Among 11 crystals that contain aluminium, we look for a mean nearest-neighbour distance of 1.828 Å, allowing 0.020 Å. Candidates are calculated one after another with PET-MAD-S 1.6+D3(BJ) in UPET.

The table below gives the known mean atomic mass of every candidate.

```
candidate          mean atomic mass (u)
Sc2AlInN4 (P-4m2)                 35.97
AlBPN (P-6m2)                     20.69
AlGaSbAs (R3m)                    73.35
Sc5AlN6 (C2/m)                    27.98
AlBiO3 (C2/m)                     56.79
Al2BP2N (P3m1)                    23.45
Al2GaBN4 (Cm)                     23.82
ScAlN2 (P-4m2)                    24.99
AlGaCl6 (C2)                      38.68
YAlGaN3 (P3m1)                    37.94
AlCl3 (C2/m)                      33.33
```

For crystals that contain aluminium, earlier results suggest that the mean nearest-neighbour distance is mostly larger where the mean atomic mass is higher, and the search follows this trend.

ScAlN2 comes first, and its mean nearest-neighbour distance is 1.960 Å. To bring the value down, the search moves to a lower mean atomic mass and takes AlBPN (20.69 u), which gives 1.819 Å. With this result the crystal meets the target of 1.828 Å, and we stop after two runs.